# Searching crystals of space group Cm that contain oxygen for a wanted effective hole mass

Here we search among crystals. There are 11 crystals of space group Cm that contain oxygen to choose from. We want an effective hole mass of 1.6 mₑ (within 0.2 mₑ). Each calculation uses SIESTA with LDA and covers one candidate. From earlier calculations, we have the following values of band gap.

| candidate | band gap (eV) |
|---|---|
| ScAlGa2O6 | 3.4 |
| AlGaO3 | 3.4 |
| ZrSi2SnSO7 | 1.5 |
| Li3TaNb2O9 | 2.4 |
| Mg3CdO4 | 1.4 |
| Mg2Zn5CdO8 | 1.0 |
| CdSn5O6 | 0.4 |
| In2SiSnO7 | 2.0 |
| MgGeO2 | 1.1 |
| TaNb3N4O4 | 1.7 |
| Sc2TaNbO8 | 3.2 |

We can use a trend seen in crystals of space group Cm that contain oxygen. Those with a larger band gap mostly have a larger effective hole mass.

Candidate one is Sc2TaNbO8, with a result of 6.9 mₑ. Since the value exceeds the target, the next candidate should have a smaller band gap. This is CdSn5O6, at 0.4 eV, which yields 1.1 mₑ. With the result below the target, the search moved to Mg2Zn5CdO8, whose band gap is larger at 1.0 eV, and obtained 0.8 mₑ. The result for Mg2Zn5CdO8 moved away from the target. This goes against the rule of thumb. So the band gap is not all that counts. We carry on. Since the value is too low, a crystal with a larger band gap is chosen next. This is Mg3CdO4, with 1.4 eV, and it gives 2.2 mₑ. Draw a straight line through the last two results. It puts the target at a band gap of about 1.2 eV. Of the candidates left, MgGeO2 comes nearest, at 1.1 eV. It gives 1.6 mₑ. So this is the crystal that matches the target of 1.6 mₑ. The search ends.